### The hunt for a set minimum optical phonon frequency among crystals that contain phosphorus

The search here runs through 13 crystals that contain phosphorus, looking for a minimum optical phonon frequency of 71 cm⁻¹ within 9 cm⁻¹. Each candidate is calculated in turn with PBE+D3, using SIESTA 5.4.2.

The table below lists the mean atomic mass of each candidate, known beforehand.

\begin{tabular}{lrr}
\hline
candidate & structure & mean atomic mass (u) \\
\hline
GaIn4As2P3 & R3m & 77.18 \\
In3BP4 & P-43m & 59.90 \\
Al3As2P & Imm2 & 43.63 \\
AlGaSbP & P3m1 & 62.36 \\
B2PN & Amm2 & 16.65 \\
Al5As3P2 & R3m & 42.16 \\
BP & wurtzite & 20.89 \\
Al2GaAsP2 & I-4m2 & 43.43 \\
Li4PH & I4\_1/a & 9.96 \\
Al2PN & R3m & 24.74 \\
In5AsP4 & I-4 & 77.29 \\
B2PN & Cm & 16.65 \\
Al2BAsP2 & I-4m2 & 33.61 \\
\hline
\end{tabular}

Previous results offer a hint for crystals that contain phosphorus: where the mean atomic mass is higher, the minimum optical phonon frequency is mostly lower.

1. A calculation for AlGaSbP opens the search and yields 60 cm⁻¹.
2. Below the target, then. Next in line is In3BP4, chosen for its lower mean atomic mass of 59.90 u, and it gives 69 cm⁻¹.

This is the crystal the search was looking for, found after two runs.